A target mean nearest-neighbour distance among crystals that contain tantalum

The question was which of 13 crystals that contain tantalum reaches a mean nearest-neighbour distance of 2.86 Å within 0.02 Å, and we answered it by calculating one candidate at a time with r2SCAN+rVV10 in VASP 6.6.1. The candidates and their known mean atomic mass are as follows.

\begin{tabular}{lrr}
\hline
candidate & structure & mean atomic mass (u) \\
\hline
TaWSe4 & P-6m2 & 113.45 \\
TaAu3 & P4/mmm & 192.96 \\
TaMoSe4 & P-6m2 & 98.80 \\
Zr2TaNbN4 & Pmm2 & 64.04 \\
TaGe2Sb & R3m & 111.99 \\
TaWS4 & P-6m2 & 82.17 \\
TaMo2Te4Se2 & P3m1 & 115.69 \\
TaRu3 & Cu3Au type & 121.04 \\
TaSi3Ge2C2 & P3m1 & 54.31 \\
TaSnSe4 & P-6m2 & 102.59 \\
Ta2Mo2Te7Se & Pm & 127.16 \\
TaCo & WC type & 119.94 \\
TaTeS & R3m & 113.54 \\
\hline
\end{tabular}

The choice is guided by earlier results for crystals that contain tantalum, in which a higher mean atomic mass mostly came with a larger mean nearest-neighbour distance.

1. Starting with Ta2Mo2Te7Se, we obtain 2.72 Å.
2. This is too low, so we turned to a crystal with a higher mean atomic mass: TaAu3, whose mean atomic mass is 192.96 u, gives 2.87 Å.

This lies within the tolerance around the target of 2.86 Å, so this crystal is the one sought, found after two runs.